Question: which of 11 crystals of space group R-3m has a maximum zone-centre phonon frequency without LO shift of 164.8 cm⁻¹, within 20.0 cm⁻¹? The maximum zone-centre phonon frequency without LO shift is calculated with PBEsol in the unnamed code, one candidate at a time.

Each candidate has a known bulk modulus from earlier work. The values are these:

```
candidate	bulk modulus (GPa)
HfZn3Ga3	89
AgMo	195
Ag5Pt3	176
Al4GaN5	257
InCuSe2	82
ZrAlC2	205
InCu2N	105
Ta2CS	226
Sc4AlN5	220
AuPt	229
V3Mo2	230
```

Earlier data on crystals of space group R-3m help here. Those with a higher bulk modulus tend to have a higher maximum zone-centre phonon frequency without LO shift. So the bulk modulus points to the next candidate. First candidate: Ag5Pt3, giving 206.6 cm⁻¹. The last result is too high. So a crystal with a lower bulk modulus is next: InCu2N, with 105 GPa. It gives 338.6 cm⁻¹. With InCu2N the result got worse, not better. So the bulk modulus is not the whole story. The search continues. Since the result is too high, the next candidate has a lower bulk modulus. This is InCuSe2, with 82 GPa. Its result: 164.1 cm⁻¹. The tolerance is met, so this is the crystal we wanted.